Selection of a crystal with a given band gap from crystals that contain chlorine

The task is to find, among 8 crystals that contain chlorine, one whose band gap equals 1.003 eV within 0.040 eV. Each candidate is calculated in turn with VASP at the rev-vdW-DF2 level. The table below lists the candidates together with their formation energy, as obtained in earlier calculations.

| candidate | formation energy (eV/atom) |
|---|---|
| Au2ICl (Amm2) | -0.017 |
| N2ClO (R-3m) | 1.632 |
| BaSnPCl (R3m) | -1.240 |
| Ge2NCl (Pmn2_1) | -0.258 |
| CdSnPCl (P3m1) | -0.224 |
| In2ICl (Amm2) | -0.809 |
| CrCl3 (R-3) | -1.275 |
| GaInSbCl (P3m1) | -0.268 |

In earlier results for crystals that contain chlorine, the formation energy and the band gap mostly change in opposite directions: a higher formation energy is accompanied by a smaller band gap. The choice of candidates follows this trend. Starting with CdSnPCl, the result is 0.000 eV. Since the result is too low, a lower formation energy is required. The candidate CrCl3 (-1.275 eV/atom) gives 1.603 eV. A straight line through the last two results puts the target at a formation energy of about -0.882 eV/atom. Of the candidates left, In2ICl comes nearest, at -0.809 eV/atom. It gives 1.023 eV. This is the crystal that was sought, and the search ends after three runs.